**A chosen formation energy sought among crystals that contain mercury**

Among 10 crystals that contain mercury, one with a formation energy of −0.11 eV/atom, within 0.02 eV/atom, was to be found. Candidates were calculated one at a time with PET-OMat-S+D3(BJ) in UPET 0.3.1.

Below, each candidate is given with its mean atomic mass, which was known in advance.

| candidate | structure | mean atomic mass (u) |
|---|---|---|
| ZnCdHgSe3 | P3m1 | 102.5 |
| Hg5Te4Se | I-4 | 159.2 |
| CdHg4Te5 | I-4m2 | 155.3 |
| Hg6Te2Se3S | P3m1 | 144.0 |
| HgICl | P-4m2 | 121.0 |
| Zn2HgTe2Se | I-4m2 | 110.9 |
| HgSnS3 | R-3 | 83.1 |
| Zn3HgTe4 | P3m1 | 113.4 |
| ZnCdHgS3 | P3m1 | 79.1 |
| ZnCdHgTe3 | P3m1 | 126.9 |

The candidates were chosen with the help of earlier results for crystals that contain mercury, in which a higher mean atomic mass mostly goes together with a higher formation energy. The first calculation was done for HgSnS3 and gave a formation energy of −0.39 eV/atom. To bring the result up, HgICl was taken next, as its mean atomic mass of 121.0 u is higher. It gave −0.68 eV/atom. Against the rule of thumb, HgICl took the result further from the target. Evidently the mean atomic mass is not the only thing that matters, and the search went on. To bring the result up, Hg5Te4Se was taken next, as its mean atomic mass of 159.2 u is higher. It gave −0.10 eV/atom. With this value the target of −0.11 eV/atom is reached within the tolerance, and this crystal was taken as the answer after three runs.